## A search over the biaxial strain in the (0001) plane for a chosen volume per atom of TiNbAlC (P-6m2)

We determine, through calculations with PET-OMAD-S in UPET 0.3.1, the biaxial strain in the (0001) plane at which the volume per atom of TiNbAlC (P-6m2) equals 14.232 Å³ within 0.020 Å³. Because the runs could be performed only at -0.8, 0, +0.8 and +1.6 %, the search for the wanted value is restricted to these settings.

A first calculation at -0.8 % gives 13.767 Å³. The value so far was too low. Because stretching a crystal usually gives it more volume, the next run used 0 %, which gave 13.920 Å³.

A linear estimate from the last two runs points to about +1.63 %, so we run at +1.6 %, the closest available setting, and obtain 14.235 Å³. The result falls within the tolerance, which ends the search after three runs.